At which biaxial strain in the (001) plane does the in-plane stress of Al2AsP (P-4m2) come to 1.6 GPa, to within 0.2 GPa? Calculations with GFN1-xTB in tblite are used to find out. Only the settings -2.4, -1.2, +1.2 and +2.4 % can be run.

At +2.4 %, the calculated value is 2.0 GPa.

The current result is too high. Since more stretching needs more tensile stress, the next run uses +1.2 %, on the side this indicates. It gives 1.1 GPa. No setting satisfies the tolerance. The neighbouring settings +1.2 % and +2.4 % bracket the target of 1.6 GPa, and of these +2.4 % comes closest, with 2.0 GPa. Interpolating linearly between them places 1.6 GPa at about +1.9 %.